Finding the pressure at which Ta2Nb3N5 (R-3m) reaches a wanted lattice parameter c

Here I determine the pressure at which Ta2Nb3N5 (R-3m) reaches a lattice parameter c of 37.8587 Å, within 0.0400 Å, by calculation with PBE in VASP. Runs are only possible at 0, 5, 10 and 20 GPa.

My first calculation is at 0 GPa, and the result is 38.2534 Å. The result is too high. I know that pressure usually shortens the lattice parameters, so the next setting is 5 GPa. It gives 38.0504 Å. A straight line through the last two runs reaches the target at about 9.7 GPa. The nearest available setting is 10 GPa, which gives 37.8606 Å. Answer: 10 GPa. The value there, 37.8606 Å, meets the target after three runs.